I searched for the biaxial strain in the (010) plane at which the strain normal to the plane of LaMnSi2 (Cmcm) comes to 0.764 %, with a tolerance of 0.200 %, running MACE-MPA-0 in MACE. My runs are limited to -2, -1, +1 and +2 %, with nothing in between.

My first run was at -2 %, which gives 1.722 %. The result so far is too high, and a crystal that is stretched in a plane usually gets thinner across it. That points to +1 %, and the run there gave -0.792 %. Linearly, the last two runs point to about -0.9 %. I used -1 %, the nearest available setting, which comes out at 0.828 %. Since this is within the tolerance, I ended the search here.